Finding the biaxial strain in the plane normal to [001] that gives Ag (fcc) a chosen volume per atom

Which biaxial strain in the plane normal to [001] gives Ag (fcc) a volume per atom of 16.05 Å³, within 0.01 Å³? To find out, we calculate the volume per atom with LDA in the unnamed code at several settings. Only the settings -0.5, 0, +0.5 and +2 % are open to calculation, and no values in between can be tried.

The first run, at 0 %, gives 16.01 Å³.

So far the value is too low. Physics gives a clear hint here: stretching a crystal usually gives it more volume. Following that hint, we move to +0.5 % and obtain 16.05 Å³.

That is close enough to the target of 16.05 Å³, so we stop.